This search asks at which share of Se replaced by Bi HgCdSe2 (Pmn2_1) reaches a lattice parameter a of 4.212 Å, within 0.020 Å. GPAW with r2SCAN supplies the values. The available runs use 0, 6.25, 12.5 and 25 %, and nothing lies in between.

Starting at 6.25 %, we find 4.351 Å. The result lies above the target, and one run leaves the direction open. We therefore calculate at 12.5 % and find 4.282 Å.

The direction is right, the step too small. At 25 %, further along, we obtain 4.158 Å. The search ends without a setting that fits. The results for the neighbours 12.5 % and 25 % enclose the target of 4.212 Å, but each misses it by more than the tolerance. The best available choice is 25 %, which gives 4.158 Å, while a straight line between the two points reaches 4.212 Å at about 19.6 %.